The aim was to find which of 12 crystals of space group Im-3m has a longitudinal speed of sound of 2.9 km/s, within 0.2 km/s. Candidates were calculated one after another using PBEsol in Quantum ESPRESSO. The volume per atom of each candidate is known from earlier calculations and is listed below.

\begin{tabular}{lr}
\hline
candidate & volume per atom (Å³) \\
\hline
Ti3Ru4Si & 13.6 \\
TaW7 & 15.9 \\
Cs3RbI4 & 44.7 \\
AlRu4Si3 & 12.4 \\
Al3Ru4Si & 12.9 \\
Sc3ZrRu4 & 16.1 \\
TiAl3Ru4 & 13.4 \\
Cs4ICl3 & 37.3 \\
Cs3RbCl4 & 32.6 \\
Cs4I3Br & 44.0 \\
Al4Ni3Pt & 12.5 \\
Mg4AuRh3 & 15.1 \\
\hline
\end{tabular}

The search is guided by a trend seen in earlier results for crystals of space group Im-3m. In these, a larger volume per atom is mostly accompanied by a lower longitudinal speed of sound.

1. We started with Cs4ICl3, which gave 2.6 km/s.
2. The value was too low. The next candidate, Cs3RbCl4, has a smaller volume per atom of 32.6 Å³, and it gave 2.9 km/s.

It is therefore the crystal that was looked for. The search required two runs.